## Target mean nearest-neighbour distance of Mg (hcp) by varying the pressure

Using Quantum ESPRESSO and PBE, we sought the pressure at which the mean nearest-neighbour distance of Mg (hcp) comes to 3.1513 Å, with a tolerance of 0.0020 Å. Runs are available only at 0, 0.5, 1 and 1.5 GPa.

Starting at 0 GPa, we obtain 3.1773 Å. Because pressure usually brings the atoms closer together, a result that is too high points to 0.5 GPa. That run gives 3.1634 Å. A straight line through the last two runs reaches the target near 0.94 GPa. The nearest available setting, 1 GPa, gives 3.1504 Å. This lies close enough to the target of 3.1513 Å, and the search is complete after three runs.